Finding the share of Li replaced by Ag that gives Li (bcc) the wanted density

Using PBEsol in VASP, I search for the share of Li replaced by Ag at which the density of Li (bcc) equals 10.6 g/cm³, within 0.5 g/cm³. The settings at which I am able to carry out runs are 0, 25, 50, 75 and 100 %.

I start with a run at 0 % and obtain 0.6 g/cm³. At the extreme setting I started from, the result was too low. With just one direction left open, 50 % is next, and it gives 6.3 g/cm³. I am moving the right way but have not arrived yet. The next run, at 100 %, gives 10.7 g/cm³. This result lies within the tolerance of the target value, so no further run is needed.